Finding the share of In replaced by Al that gives InAgSe2 (I-42d) a chosen density

For InAgSe2 (I-42d), a density of 5.60 g/cm³ is targeted, with a tolerance of 0.03 g/cm³. The share of In replaced by Al is varied, and each setting is calculated with HSE06 in VASP. Only the settings 0, 25, 50, 75 and 100 % are accessible in the calculations.

The initial setting is 100 %. It gives 4.91 g/cm³.
The first run was made at an extreme setting. Its result was too low. This left only the settings on one side as candidates. The next choice was 75 %, which gave 5.11 g/cm³.
A straight line through the last two runs reaches the target at about 14 %. The nearest available setting is 25 %, which gives 5.44 g/cm³.
A linear estimate from the last two results points to about 1 %. The run at 0 %, the closest available setting, gives 5.59 g/cm³.
With this result, the target of 5.60 g/cm³ is met within the tolerance. The search is complete.